We look for the biaxial strain in the (010) plane that gives WMo3S8 (Pmm2) a band gap of 0.450 eV, to within 0.020 eV, using PBE+D3(BJ) in GPAW. The setup allows runs at -3, -1.5, 0, +1.5 and +3 % and at no other settings.

Starting point 0 %. Result: 0.758 eV. That is too high, and one run does not show which way to go. A second run at -3 % gives 0.852 eV. The last step goes the wrong way. We switch to +3 %, on the other side, and get 0.451 eV. The result falls within the tolerance, and the search ends.